### Tuning the volume per atom of YNi (Pnma) through the pressure

This section searches for the pressure at which YNi (Pnma) has a volume per atom of 18.4 Å³, within 0.1 Å³. The runs use PBEsol in Quantum ESPRESSO. The data set covers 0, 2.5, 5 and 10 GPa and no intermediate settings.

First, at 0 GPa: 19.3 Å³. It is known that pressure lowers the volume per atom. With the current value too high, the next setting is 5 GPa, and it gives 18.3 Å³. Since this lies within the tolerance of the target, no further runs are needed.